Calculations with PBEsol in GPAW show at which pressure the volume per atom of BaSrSeO (P4/mmm) comes to 26.26 Å³, within 0.20 Å³. We can compute results at 0, 2, 4 and 6 GPa, and at no other setting.

The first run, at 0 GPa, gives 26.61 Å³. A value that is too high calls for a change of setting. Since pressure lowers the volume per atom, the change went toward 2 GPa. This gave 25.69 Å³. The search ends without a match. The settings 0 GPa and 2 GPa are neighbours, and the target of 26.26 Å³ lies between their results. Neither result is within the tolerance. The closest is 0 GPa, with 26.61 Å³. A straight line between the two results reaches the target at about 0.8 GPa.